Tuning the mean nearest-neighbour distance of Si4Ge (R3m) by strain along [0001] under uniaxial stress

Using VASP with PBE, I determine at which strain along [0001] under uniaxial stress the mean nearest-neighbour distance of Si4Ge (R3m) is 2.3573 Å, to within 0.0020 Å. The set of settings I can compute is fixed to -2, -1, 0, +1 and +2 %, and no other setting can be checked.

I begin with a run at +1 % and obtain 2.3853 Å. The last run left the value too high. Given that stretching a crystal usually moves its atoms apart, the next setting should be -1 %. With it I get 2.3666 Å. I estimate the target at about -2.0 % with a straight line through the previous two runs. Running at -2 %, the nearest setting, I obtain 2.3576 Å. This is within the tolerance, so I stop here.